Finding a chosen mean nearest-neighbour distance among crystals of space group C2/m

Among 9 crystals of space group C2/m, one is wanted with a mean nearest-neighbour distance of 2.72 Å, give or take 0.02 Å. The mean nearest-neighbour distance comes from PBEsol calculations in Quantum ESPRESSO 7.5, run for one candidate at a time.

Below is the mean atomic mass of each candidate, known beforehand.

```json
[
  {"candidate": "CaZnAg", "mean atomic mass (u)": 71.1},
  {"candidate": "Al2Ni", "mean atomic mass (u)": 37.6},
  {"candidate": "ZrHfO4", "mean atomic mass (u)": 55.6},
  {"candidate": "RhRu", "mean atomic mass (u)": 102.0},
  {"candidate": "Hf3Ta2N5", "mean atomic mass (u)": 96.7},
  {"candidate": "Y6ScGaN8", "mean atomic mass (u)": 47.5},
  {"candidate": "Mn3Fe4Co", "mean atomic mass (u)": 55.9},
  {"candidate": "W4Mo", "mean atomic mass (u)": 166.3},
  {"candidate": "NbW6", "mean atomic mass (u)": 170.8}
]
```

The choice here is guided by earlier results for crystals of space group C2/m, where a higher mean atomic mass has mostly come with a larger mean nearest-neighbour distance. A first calculation for Mn3Fe4Co yields a mean nearest-neighbour distance of 2.41 Å. Too low. Moving to a higher mean atomic mass, the next choice is RhRu (102.0 u), which yields 2.63 Å. That is too low, so the next candidate has a higher mean atomic mass: W4Mo, with 166.3 u. It gives 2.72 Å. This crystal is within the tolerance, and the search is complete.